# Selecting from crystals that contain silicon by elastic constant C11

The question here is which of the 12 crystals that contain silicon comes to an elastic constant C11 of 268.39 GPa, to within 10.00 GPa. Calculations are done one candidate at a time, with PET-MAD-S 1.6 in UPET. The table below lists the mean nearest-neighbour distance of each candidate, taken from earlier calculations.

```
candidate   structure  mean nearest-neighbour distance (Å)
TiNbSi2         P-6m2                                2.661
MoSiC2          P-4m2                                1.933
Y3Si2F          P-4m2                                2.610
MoSiAs         P4/nmm                                2.547
Mo2SiP          P-6m2                                2.457
Ti2Pt2SiGe        R3m                                2.536
ZnSiN2            R3m                                1.776
Li2CdSiS4       I-42m                                2.258
ZnIr2Si2        P-3m1                                2.404
HfTa2SiC4        P3m1                                2.007
CdCuSi       P6_3/mmc                                2.527
Si4Ge5Sn        I-4m2                                2.434
```

For crystals that contain silicon, earlier results link a larger mean nearest-neighbour distance to a lower elastic constant C11 in most cases, so candidates were chosen with this in mind.

ZnIr2Si2 is calculated first and gives 291.73 GPa. With the result too high, the next choice is Mo2SiP, which has a larger mean nearest-neighbour distance (2.457 Å). The calculation gives 364.05 GPa. Mo2SiP did not follow the expected tendency and moved away from the target, so mean nearest-neighbour distance is only a partial guide. Further candidates follow. To bring the value down, a candidate with a larger mean nearest-neighbour distance is needed. TiNbSi2, whose mean nearest-neighbour distance is 2.661 Å, gives 130.68 GPa. On a linear estimate the target corresponds to a mean nearest-neighbour distance of about 2.541 Å. Among those left, Ti2Pt2SiGe lies closest with 2.536 Å. Its result is 269.61 GPa. As this is close enough to the target of 268.39 GPa, no further crystals were examined.